Selecting one of the crystals that contain hafnium by its density

The aim of this search is a density of 13.756 g/cm³ within 0.300 g/cm³ among 15 crystals that contain hafnium. The density of each candidate was calculated individually with PET-OMAD-S in UPET. The table below gives the known mean atomic mass for every candidate.

| candidate | structure | mean atomic mass (u) |
|---|---|---|
| Hf3Si3N8 | P31c | 52.3 |
| HfSi2N4 | Cc | 41.5 |
| HfWO4 | Pc | 71.1 |
| HfNbSi2O8 | P2 | 38.0 |
| HfRh3 | Cu3Au type | 121.8 |
| Hf2NbMoN4 | P-6m2 | 75.2 |
| Zr2Hf5C7 | I4/mmm | 82.8 |
| ZrHfC2 | R-3m | 73.4 |
| Hf2Ta2CN3 | P-6m2 | 96.6 |
| HfWO5 | I4mm | 63.2 |
| HfNb2C3 | Immm | 66.7 |
| HfGe3Pb5C3 | P3m1 | 122.4 |
| HfPdRuSi2 | I-4m2 | 88.4 |
| HfNb7N8 | Pmmm | 58.8 |
| Zr3Hf3SiN7 | I4mm | 66.8 |

Earlier results for crystals that contain hafnium show that those with a higher mean atomic mass mostly have a higher density. I used this to guide the choice of the next candidate.

1. For the first candidate, HfNbSi2O8, the calculation gives 5.881 g/cm³.
2. The value is below the target. Moving to a higher mean atomic mass, I calculated HfRh3, whose mean atomic mass is 121.8 u, and found 13.744 g/cm³.

This meets the target: HfRh3 has 13.744 g/cm³, and I stopped after two runs.